The 16 candidates are crystals of space group I4/mmm that contain nitrogen, and the aim is a volume per atom of 12.3 Å³ within 0.9 Å³. Calculations use PBE in the unnamed code, one candidate per run. The candidates, with their known mean atomic mass:

<table>
<tr><th>candidate</th><th>mean atomic mass (u)</th></tr>
<tr><td>CaGe2N3</td><td>37.89</td></tr>
<tr><td>NiN2</td><td>28.90</td></tr>
<tr><td>Cs3N</td><td>103.18</td></tr>
<tr><td>LaLu2N3</td><td>88.48</td></tr>
<tr><td>In2BiN2</td><td>93.33</td></tr>
<tr><td>Al3Ga2N5</td><td>29.04</td></tr>
<tr><td>Al2BN3</td><td>17.80</td></tr>
<tr><td>Ca2Zr2N</td><td>55.32</td></tr>
<tr><td>La3N2</td><td>88.95</td></tr>
<tr><td>Si5N</td><td>25.74</td></tr>
<tr><td>Zr2Al3N5</td><td>33.34</td></tr>
<tr><td>Hf3AlN4</td><td>77.31</td></tr>
<tr><td>SiGe2N2</td><td>40.27</td></tr>
<tr><td>Hf2N</td><td>123.66</td></tr>
<tr><td>Hf2TaN4</td><td>84.85</td></tr>
<tr><td>TiAl3N4</td><td>23.11</td></tr>
</table>

Previous results for crystals of space group I4/mmm that contain nitrogen indicate that a higher mean atomic mass mostly comes with a larger volume per atom. Candidates were chosen with this in mind. The search starts with Al3Ga2N5, for which a volume per atom of 9.0 Å³ is obtained. Since the last value falls short of the target, a candidate with a higher mean atomic mass is chosen. CaGe2N3 (37.89 u) gives 12.7 Å³. This crystal is the one sought, and the search ends.